# Finding the biaxial strain in the (0001) plane that gives Ru4Si3Ge (R3) the right volume per atom

The aim here is to find the biaxial strain in the (0001) plane at which the volume per atom of Ru4Si3Ge (R3) reaches 12.885 Å³, within 0.040 Å³. Calculations with PET-OMat-S in UPET 0.3.1 provide the answer. Runs are available at -4.5, -3, -1.5 and 0 % and at no other settings.

To begin with, a run at 0 % gives 13.611 Å³. So far the result is too high. Physics offers a guide here: stretching a crystal usually gives it more volume. Following that hint, the next run uses −1.5 % and yields 13.346 Å³. A linear estimate from the last two runs points to roughly −4.1 %, so the next run uses the nearest available setting, −4.5 %, and yields 12.883 Å³. With 12.883 Å³ at −4.5 %, the target is met, and the search ends after three runs.